The pressure at which the effective electron mass of CaMg2HgO4 (R3m) reaches 0.382 mₑ, within 0.005 mₑ, is sought here by calculations with PBE+D3(BJ) in the unnamed code. The settings considered here are restricted to 0, 5, 10, 15 and 20 GPa.

An initial run is made at 0 GPa and results in 0.360 mₑ. The first calculation used the setting at one end of the range and gave a value below the target. The search was accordingly restricted to the remaining side, where 10 GPa yielded 0.410 mₑ.

A straight line through the last two runs reaches the target at about 4.4 GPa. The nearest available setting, 5 GPa, gives 0.385 mₑ. This meets the target: at 5 GPa, a value of 0.385 mₑ is obtained, after three runs in total.